Target: a mean nearest-neighbour distance of 2.629 Å ± 0.010 Å for TaVTe8 (P422). The setting varied is share of Te replaced by Se, and each run is a PBE calculation in GPAW 26.7.0. The available settings are limited to 0, 37.5, 50, 87.5 and 100 %.

The first run, at 100 %, gives 2.593 Å. An undershoot at the very first run, which used the outermost setting, leaves a single direction open. Moving one step in that direction, to 50 %, gives 2.703 Å. A straight line through the last two runs reaches the target at about 84 %. The nearest available setting is 87.5 %, which gives 2.628 Å. This meets the target within the tolerance, and the search finished after three runs.